Among 12 crystals that contain aluminium, one with a minimum direct gap of 0.936 eV is wanted. Results within 0.090 eV count as a match. The minimum direct gap comes from HSE06 calculations in VASP 6.6.1, done for one candidate after another. The structures used here come from an earlier relaxation with PBE.

The table below shows the known mean atomic mass of each candidate.

```
candidate	structure	mean atomic mass (u)
Sc2Al3In3N8	Cmm2	39.2
Al2Ga3P5	R3m	41.8
AlAgO2	R-3m	41.7
Y3Sc2AlN6	P3m1	39.0
ScAlInN3	P-3m1	38.1
Al2SbP	R3m	51.7
Y2ScAlN4	R3m	38.2
YAlN2	R-3m	36.0
AlGa2As3	P3m1	65.2
Al2In2SbAs2P	Pm	73.3
TiAl2PbO6	P4/mmm	40.5
InAlSb2	R3m	96.3
```

Among crystals that contain aluminium, a higher mean atomic mass mostly goes with a smaller minimum direct gap. This is known from earlier results. It helps us choose the next candidate.

The first crystal to be calculated is Al2SbP. It gives 1.079 eV. The value lies above the target. A crystal with a higher mean atomic mass is therefore next. This is Al2In2SbAs2P, at 73.3 u. The result is 1.034 eV. This is too high. The next choice is InAlSb2, which has a higher mean atomic mass of 96.3 u. Its result is 0.904 eV. The target of 0.936 eV is met within the tolerance. The search over crystals took three runs.